### Matching the volume per atom of Hf2VWO8 (C2/m) to a target value through the biaxial strain in the (001) plane

The aim is a volume per atom of 11.94 Å³ for Hf2VWO8 (C2/m), within 0.02 Å³. The biaxial strain in the (001) plane required is searched for with PBE in VASP. No settings other than -3, -2, -1 and 0 % were considered in the runs.

The search is started at 0 %, which gives 12.05 Å³. The result is too high, and stretching a crystal usually gives it more volume. The next setting is therefore -1 %, for which 11.95 Å³ is obtained. This is within the tolerance, and the search is ended.